A mean nearest-neighbour distance of 1.6228 Å, within 0.0010 Å, was sought for Si2GeO6 (C222) by varying the pressure. All runs were performed with PBEsol in Quantum ESPRESSO. Only the values 0, 2, 4, 6 and 8 GPa can be sampled in the calculations.

The search was begun at 0 GPa, where 1.6303 Å was obtained. Because pressure usually brings the atoms closer together, a value that is too high indicates on which side the next setting should lie. Accordingly, 2 GPa was tried, with a result of 1.6248 Å.

The last step went in the right direction but not far enough, so the next run was made further on, at 6 GPa. It gave 1.6149 Å. With the target enclosed by the runs at 2 GPa and 6 GPa, the setting 4 GPa was chosen in between. It yielded 1.6197 Å. The search was concluded without success. Neighbouring settings 2 GPa and 4 GPa give results on either side of 1.6228 Å, but outside the tolerance. A linear estimate puts the target at roughly 2.8 GPa, while the best available result is 1.6248 Å, for 2 GPa.

The table below gives every run in the sequence in which it was carried out.

```
pressure (GPa)  mean nearest-neighbour distance (Å)
0                                            1.6303
2                                            1.6248
6                                            1.6149
4                                            1.6197
```